We want the density of Ba2HfTiO6 (Fm-3m) to come to 7.37 g/cm³, within 0.02 g/cm³, and ask which pressure achieves this. The answer comes from PBE calculations in CP2K. We can carry out runs at 0, 3, 6 and 12 GPa and at no other settings.

Our first calculation is made at 0 GPa. It gives 7.11 g/cm³. So far the value is too low. Physics gives a clear hint here: pressure raises the density. Following that hint, we move to 3 GPa and obtain 7.24 g/cm³.

Drawing a straight line through the last two results, we expect the target at roughly 6.0 GPa. We run at 6 GPa, the closest available setting, and obtain 7.37 g/cm³. This meets the tolerance, and no further runs are needed.

For reference, every run from the steps above is collected in the following table, in the order in which it was made.

| pressure (GPa) | density (g/cm³) |
|---|---|
| 0 | 7.11 |
| 3 | 7.24 |
| 6 | 7.37 |